Finding the biaxial strain in the (001) plane at which ScInN2 (C2/m) has the desired mean nearest-neighbour distance

For ScInN2 (C2/m), the biaxial strain in the (001) plane is sought at which the mean nearest-neighbour distance equals 2.2798 Å to within 0.0020 Å. The calculations use PBEsol in VASP. Runs can be carried out at the following settings only: -1.6, -0.8, 0, +0.8 and +1.6 %.

The first run, at +0.8 %, gives 2.2734 Å. As stretching a crystal usually moves its atoms apart, and the present result is too low, the setting +1.6 % lies on the appropriate side. Its run gives 2.2789 Å. This value meets the tolerance, and no further runs are needed.